Goal: find the pressure at which the mean nearest-neighbour distance of CdC6 (P6/mmm) reaches 1.68 Å, within 0.01 Å. Calculations with PET-OMat-S in UPET. Runs are possible only at 0, 1.5, 4.5 and 6 GPa.

The first calculation, at 1.5 GPa, returns 1.77 Å.

Current result: too high. Because pressure usually brings the atoms closer together, 6 GPa is the setting to try next. The run gives 1.68 Å. This is within tolerance of the target, so the search ends.